GaInO3 (Cm): determination of the strain along [010] under uniaxial stress required for a specified uniaxial stress

This memo sets out a search for the strain along [010] under uniaxial stress giving GaInO3 (Cm) a uniaxial stress of −3.057 GPa within 0.600 GPa, using PBE+D3 calculations in CP2K. Only the settings -3, -1.5, +1.5 and +3 % are available for calculation.

A first calculation at −3 % yields −6.594 GPa.

The value so far is too low. Since more stretching needs more tensile stress, the next setting is −1.5 %, on the side this indicates. It gives −3.181 GPa.

This is within tolerance of the target, so the search ends after two runs.